Control of the uniaxial stress of Mg4Cd3O7 (Imm2) through the strain along [010] under uniaxial stress

The question here is at which strain along [010] under uniaxial stress the uniaxial stress of Mg4Cd3O7 (Imm2) reaches 1.0 GPa, within 0.1 GPa. I answered it with r2SCAN calculations in VASP. Only a fixed set of settings could be run, namely -1, -0.5, +0.5 and +1 %.

My first calculation was made at +0.5 % and gave 0.5 GPa.
The last result was too low, and because more stretching needs more tensile stress, the following run used +1 %. It returned 1.0 GPa.
The result meets the target of 1.0 GPa within the tolerance, which ended the search after two runs.